This search runs through 14 gallium-doped crystals, one calculation at a time, until one has a substitution energy of 2.5 eV, within 0.1 eV. All calculations use PBEsol in CP2K.

Earlier calculations already provide the change in volume per atom of each candidate, as listed below.

```
candidate,crystal structure,defect,change in volume (%)
InAs,wurtzite,"Ga-doped, cell of 36 atoms",-1.2
AgSnSe2,R-3m,"Ga-doped, cell of 28 atoms",-1.9
HgZnTe2,R3m,"Ga-doped, cell of 28 atoms",1.3
ZnCdSeS,R3m,"Ga-doped, cell of 32 atoms",1.3
W2B,I4/mcm,"Ga-doped, cell of 24 atoms",3.1
InAgSe2,I-42d,"Ga-doped, cell of 40 atoms",-1.1
Si7Ge,Pm,"Ga-doped, cell of 32 atoms",0.3
HfB2,P6/mmm,"Ga-doped, cell of 24 atoms",4.5
InNi3Sn2,P6/mmm,"Ga-doped, cell of 36 atoms",-0.8
CaSb2,Cmcm,"Ga-doped, cell of 24 atoms",-0.9
Hg2TeSe,R3m,"Ga-doped, cell of 28 atoms",-0.7
CdSnSb2,R3m,"Ga-doped, cell of 28 atoms",-1.0
Ti5Si3,P6_3/mcm,"Ga-doped, cell of 32 atoms",0.5
AlBSb2,R3m,"Ga-doped, cell of 28 atoms",-0.3
```

For gallium-doped crystals, earlier results suggest a useful rule: where the change in volume per atom is larger, the substitution energy is mostly higher too. This helps decide which candidate to try.

1. We start with Ga-doped AlBSb2. Its substitution energy is −0.1 eV.
2. The result is below the target. Turning to a crystal with a larger change in volume per atom, we pick Ga-doped HfB2 (4.5 %) and get 3.3 eV.
3. A straight line through the last two results puts the target at a change in volume per atom of about 3.4 %. Of the candidates left, Ga-doped W2B comes nearest (3.1 %), and it gives 2.5 eV.

The target of 2.5 eV has now been reached closely enough, and this crystal ends the search after three runs.